## Searching crystals of space group P-43m for a target lattice parameter a

Which of 12 crystals of space group P-43m has a lattice parameter a of 5.986 Å, within 0.030 Å? We calculate the lattice parameter a for one candidate at a time with MS-PBEl in VASP. The mean atomic mass needs no new calculation. Its values for all candidates are:

| candidate | mean atomic mass (u) |
|---|---|
| MgCd7Si4 | 76.96 |
| ZnCd3S4 | 66.36 |
| ZnCd3Se4 | 89.81 |
| Ga4SbP3 | 61.70 |
| Mg3Cd5Si4 | 62.28 |
| In7Au4Sn | 142.53 |
| Ga4Sb3P | 84.39 |
| Mg7CdSi4 | 32.91 |
| In7Au4Sb | 142.78 |
| ZnCd3Te4 | 114.13 |
| In7Au4Pd | 141.50 |
| In7CuAu4 | 137.93 |

Earlier results for crystals of space group P-43m suggest a rule. Those with a higher mean atomic mass mostly show a larger lattice parameter a, and this steers the choice.

We start with ZnCd3S4 and obtain a lattice parameter a of 5.806 Å.

The value is too low. ZnCd3Se4, with a higher mean atomic mass of 89.81 u, comes next and gives 6.063 Å.

The last two results, joined by a straight line, point to a mean atomic mass near 82.78 u. Running Ga4Sb3P, whose mean atomic mass of 84.39 u is the nearest among those left, gives 5.973 Å.

This crystal meets the target of 5.986 Å, and the search stops here.